Finding the strain along [100] under uniaxial stress that gives Tl2BiSbTe4 (C2/m) its wanted band gap

The task: find the strain along [100] under uniaxial stress that gives Tl2BiSbTe4 (C2/m) a band gap of 0.344 eV, within 0.004 eV. We use PBE in FLEUR. Only the settings -0.75, 0, +0.75 and +1.5 % are available for a run, and the search stays within them.

We start at +0.75 % and obtain 0.311 eV. We need a second point, because the value is too low and one run does not show the way. At +1.5 % we get 0.341 eV. The result falls within the tolerance, which completes the search.